**Finding the strain along [010] under uniaxial stress that gives Cr3Se4 (C2/m) a chosen volume per atom**

Here we search for the strain along [010] under uniaxial stress that brings the volume per atom of Cr3Se4 (C2/m) to 20.03 Å³, to within 0.02 Å³. Each trial is a calculation with MACE-MPA-0 in MACE 0.3.16. Only -2, -1, 0, +1 and +2 % are available as settings for the runs, and any answer must be chosen from among them.

Our first calculation, at +2 %, yields 20.38 Å³. With a value that is too high, we can use what physics tells us to pick the next setting. In this case stretching a crystal usually gives it more volume, which points toward +1 %, and that setting gives 20.29 Å³.

A linear estimate from the last two runs points to roughly -1.9 %. The nearest setting we can use is -2 %, which gives 20.02 Å³. This is close enough to 20.03 Å³ to count as a match, so no further runs are needed. In total we made three runs.